For Br2Cl3F3 (Cm), we searched for the strain along [010] under uniaxial stress at which the volume per atom equals 21.555 Å³ to within 0.040 Å³, using PBE+D3(BJ) as implemented in GPAW. Only the settings -3.6, -2.4, -1.2 and 0 % are accessible in these calculations.

The search begins at -1.2 %, with a result of 21.763 Å³.
Our value is too high. We know that stretching a crystal usually gives it more volume, so the next setting to try is -2.4 %, and it yields 21.529 Å³.
With this, the target of 21.555 Å³ is met within the tolerance, and the search is finished after two runs.
An interpolation between the runs places the exact target of 21.555 Å³ at about -2.27 %.